The aim was to find, among 11 crystals that contain sulfur, one whose mean nearest-neighbour distance is 2.59 Å to within 0.01 Å. I used rVV10 in VASP and calculated one candidate at a time.

The mean atomic mass of each candidate is already known and is listed below.

\begin{tabular}{lr}
\hline
candidate & mean atomic mass (u) \\
\hline
HfTeS (P3m1) & 112.72 \\
AlBCS (P3m1) & 20.47 \\
InS (R3m) & 73.44 \\
ZnCoS2 (P-4m2) & 47.11 \\
GaTlSeS (P-6m2) & 96.28 \\
PdSeS (P2\_1/c) & 72.48 \\
TiSn2TeSeS4 (Cm) & 68.90 \\
InGeSb3S7 (P3m1) & 64.76 \\
WMo3Te4S4 (P3m1) & 92.53 \\
Ta3VSe2S6 (P3m1) & 78.67 \\
Zn2SeS (P-4m2) & 60.45 \\
\hline
\end{tabular}

I relied on a trend seen in earlier results for crystals that contain sulfur: where the mean atomic mass is higher, the mean nearest-neighbour distance is mostly larger as well.

The first candidate is InS, and its mean nearest-neighbour distance comes out as 2.57 Å. Too low, so I looked for a higher mean atomic mass and took Ta3VSe2S6 (78.67 u). The result is 2.50 Å. Here the result for Ta3VSe2S6 went against the rule of thumb, away from the target. Since the mean atomic mass does not settle it, the search continues. Since the result is too low, the next candidate has a higher mean atomic mass. I chose WMo3Te4S4 (92.53 u), which gives 2.59 Å. This crystal is the one I was looking for.